At which thickness of a film with (11-20) faces does the mean nearest-neighbour distance of GaAlN2 (P3m1) come to 1.8726 Å, within 0.0010 Å? This is determined here with PBE calculations carried out in the unnamed code. Runs can be carried out only at 4.8, 6.3, 7.9 and 9.5 Å, so the answer has to be found among these settings.

The first calculation, at 6.3 Å, gives 1.8534 Å. The result so far is too low, but with only one point the direction of change is not yet known. A second run at 4.8 Å gives 1.8529 Å. This moved away from the target, and the search therefore turns to the other side, to 9.5 Å, where the result is 1.8759 Å. With the target somewhere between the values at 6.3 Å and 9.5 Å, the search continues at 7.9 Å, where the result is 1.8720 Å. This is within the tolerance, and the search ends here after four runs.